**A search over crystals that contain indium for a chosen shear modulus**

We search 13 crystals that contain indium for a shear modulus of 92.7 GPa, allowing a deviation of 3.0 GPa. The calculations, one candidate at a time, use SevenNet-l3i5 in SevenNet. From earlier calculations we know the volume per atom of each candidate, and these values are collected in the table that follows.

```
candidate            volume per atom (Å³)
AlGa2In2As5 (Cm)                    26.00
LuAl4In3O12 (R3)                    10.51
In5BN6 (Cm)                         13.95
YInN2 (R-3m)                        13.81
Al2Ga3InN6 (Pm)                     12.03
AlGaIn3As5 (Cm)                     27.19
AlInCu2S4 (P-3m1)                   21.13
AlGaIn2Te3Se (Immm)                 27.88
In3AsN2 (P3m1)                      19.69
YGa2InO6 (R3)                       11.98
Ga5InSb3P3 (Cm)                     25.75
InCuAgPt (Pmmm)                     16.57
AlInCu2O4 (P312)                    12.12
```

Among crystals that contain indium, earlier results show that the shear modulus is mostly lower when the volume per atom is larger, which gives us a sensible order in which to test the candidates. The first candidate is Al2Ga3InN6, and the calculation gives 84.7 GPa. Because the value is below the target, we look for a smaller volume per atom and take LuAl4In3O12 (10.51 Å³). Its result is 91.4 GPa. With this result the search is over, because this crystal is the one being sought.